Adjusting biaxial strain in the (001) plane to reach a target Fermi velocity for AlRu (CsCl type)

Calculations with optB88-vdW in VASP 6.6.1 are used to find the biaxial strain in the (001) plane that gives AlRu (CsCl type) a Fermi velocity of 5.305 ×10⁵ m/s, with a tolerance of 0.004 ×10⁵ m/s. Runs are available at 0, +0.8, +1.6 and +2.4 % and at no intermediate or further settings.

The first run, at +2.4 %, gives 5.297 ×10⁵ m/s. The first run used a setting at one end of the available range, and the result was too low. Only settings on one side are therefore left, and +1.6 % was run next. It gave 5.307 ×10⁵ m/s. The result is within the tolerance, which ends the search. In total, two runs were needed. Interpolated between the calculated points, the setting for exactly 5.305 ×10⁵ m/s is about +1.760 %.